# Matching a target work function within films with (101) faces

To find which of 11 films with (101) faces has a work function of 3.7 eV within 0.1 eV, candidates are calculated one at a time with r2SCAN in the unnamed plane-wave code. The following values of mean nearest-neighbour distance come from earlier calculations on the candidates.

| candidate | crystal structure | film | mean nearest-neighbour distance (Å) |
|---|---|---|---|
| Nb8Au(101) | I4/mmm | 6.4 Å | 2.68 |
| Zr2Al(101) | I4/mcm | 4.2 Å | 2.85 |
| W2B(101) | I4/mcm | 5.4 Å | 2.29 |
| Th4AgAu(101) | – | 9 Å, Au at the surface | 3.06 |
| Zr2Ni(101) | I4/mcm | 6.0 Å | 2.59 |
| VMo4Si2Ge(101) | I4/mcm | 4.3 Å | 2.49 |
| Nb2Ni(101) | I4/mcm | 11.4 Å | 2.53 |
| Th2Cu(101) | I4/mcm | 4.4 Å | 2.79 |
| Th2Al(101) | I4/mcm | 13.5 Å | 3.07 |
| Th3Si2(101) | P4/mbm | 7.3 Å | 2.80 |
| Zr4AgAu(101) | P4/mmm | 12.5 Å | 2.97 |

Earlier results for films with (101) faces show that those with a larger mean nearest-neighbour distance mostly have a smaller work function. This guides the choice of the next candidate.

1. Starting with Zr4AgAu(101), the work function comes out at 3.2 eV.
2. That is too low, so a crystal with a smaller mean nearest-neighbour distance comes next: Nb8Au(101), whose mean nearest-neighbour distance is 2.68 Å. It gives 3.7 eV.

At 3.7 eV, Nb8Au(101) meets the target, and the search is complete after two runs.